This section searches 9 crystals that contain titanium for a shear modulus of 61.2 GPa within 3.0 GPa, calculating one candidate after another with PET-OMat-S in UPET. For each candidate, the formation energy is available from earlier calculations. The values are these:

```
candidate,structure,formation energy (eV/atom)
TiNiPt,Imm2,-0.6888
TiZn2,cubic Laves,-0.2014
TiNbAl3RhRu4,Amm2,-0.6855
Ti4TaC5,R-3m,-0.8542
Ti2VCr2N5,Cm,-1.0991
Zr2Ti3N5,C2/m,-1.7430
Ti2Ni2SiGe,R3m,-0.7110
TiNiSi,half-Heusler,-0.7502
TiTaSiC,R3m,-0.5944
```

The choice is guided by earlier results for crystals that contain titanium, in which a higher formation energy was mostly accompanied by a lower shear modulus. Starting with Ti4TaC5, the calculated shear modulus is 175.8 GPa. Since the value lies above the target, TiZn2 is chosen for its higher formation energy of -0.2014 eV/atom. It yields 64.1 GPa. With this result the crystal matches the target of 61.2 GPa within the tolerance, and the search stops.